**Locating a target effective hole mass for HfSi2GeO8 (Imm2) by scanning the biaxial strain in the (001) plane**

For HfSi2GeO8 (Imm2), the biaxial strain in the (001) plane giving an effective hole mass of 1.521 mₑ within 0.008 mₑ is sought through PBEsol calculations in SIESTA. Within this study, simulations are restricted to -2, -1, 0, +1 and +2 %.

We start at 0 % and obtain 1.579 mₑ. Above target after one run, the search continues at −2 %, with a result of 1.496 mₑ. A straight line through the last two runs reaches the target near −1.4 %. The nearest available setting, −1 %, gives 1.535 mₑ. For the target of 1.521 mₑ, the two neighbouring settings −2 % and −1 % give results on either side, both outside the tolerance. Closest among them is −1 %, with 1.535 mₑ. Drawing a straight line between the two results gives about −1.4 %.